# Searching crystals that contain magnesium for a target volume per atom

The target is a volume per atom of 14.46 Å³, within 0.90 Å³. There are 16 crystals that contain magnesium to choose from. Candidates are calculated one by one, using PET-MAD-S 1.6+D3(BJ) in UPET. For each candidate, the mean atomic mass is known in advance. It is shown below.

\begin{tabular}{lr}
\hline
candidate & mean atomic mass (u) \\
\hline
MgAg2SnTe4 (I-4) & 109 \\
Mg2GeO4 (spinel) & 26 \\
MgO (Pm-3n) & 20 \\
MgGeO3 (R-3) & 29 \\
MgZnCd2F8 (Immm) & 39 \\
MgCdH4O4 (C2/m) & 20 \\
Mg3Sb2 (P-3m1) & 63 \\
MgZn3F8 (Immm) & 31 \\
Mg3Te2Se (I-4m2) & 68 \\
MgAg2SnTe4 (Aem2) & 109 \\
SrMg2Bi2 (P-3m1) & 111 \\
Mg2SiSnN4 (I-4) & 31 \\
Mg3Te2S (I-4m2) & 60 \\
MgZnO2 (P4/mmm) & 30 \\
MgZn3I8 (P-3m1) & 103 \\
Mg2SiGeN4 (Pc) & 26 \\
\hline
\end{tabular}

Earlier results cover crystals that contain magnesium. In them, the volume per atom is mostly larger where the mean atomic mass is higher. This helps decide which candidate to try.

Start with SrMg2Bi2. The calculation gives 31.68 Å³.

This lies above the target. A lower mean atomic mass should help. Mg3Te2S is taken next, with a mean atomic mass of 60 u. The result is 29.06 Å³.

The value is too high. The next crystal, MgO, has a lower mean atomic mass: 20 u. It gives 14.31 Å³.

This is the crystal we were looking for.